We want the biaxial strain in the (010) plane at which VWO4 (Pmn2_1) has a maximum atomic spin moment of 1.64 μB, to within 0.01 μB, and we find it with PBE calculations in VASP. The possible settings are -1.5, 0, +1.5 and +3 %. Runs at other values are not an option.

The first run, at 0 %, gives 1.54 μB. That is too low, and a single run does not show which way to go, so the next run is at +3 %. It gives 1.63 μB. This meets the target of 1.64 μB within the tolerance, so no further runs are needed. In all, the search took two runs.